Among 9 crystals that contain molybdenum, one with a formation energy of -2.537 eV/atom (within 0.100 eV/atom) is sought. Candidates are calculated one after the other with PBEsol in VASP 6.6.1. For each candidate, mean nearest-neighbour distance is already known from earlier calculations and is listed here:

| candidate | structure | mean nearest-neighbour distance (Å) |
|---|---|---|
| WMoSi3Ge | Amm2 | 2.604 |
| VCo2MoSi2 | Pmn2_1 | 2.321 |
| SrMoO3 | cubic perovskite | 2.141 |
| K3Mo2IO7 | P6_3/mmc | 2.138 |
| HfNbVMoO8 | P2 | 1.983 |
| Ag2Mo5 | Fmmm | 2.667 |
| Ti3MoSi8 | C222 | 2.511 |
| Nb3Mo5 | C2/m | 2.722 |
| CrW3Mo2N6 | R3 | 2.114 |

Previous results on crystals that contain molybdenum were used as a guide. For these, a larger mean nearest-neighbour distance has mostly been accompanied by a higher formation energy. Nb3Mo5 was calculated first and gives -0.085 eV/atom. This is too high, so a crystal with a smaller mean nearest-neighbour distance is taken next: CrW3Mo2N6, with a mean nearest-neighbour distance of 2.114 Å. It gives -0.529 eV/atom. The value is too high. A candidate with a smaller mean nearest-neighbour distance, HfNbVMoO8 at 1.983 Å, was calculated next and yields -2.593 eV/atom. This crystal is thus the one that was sought, found after three runs.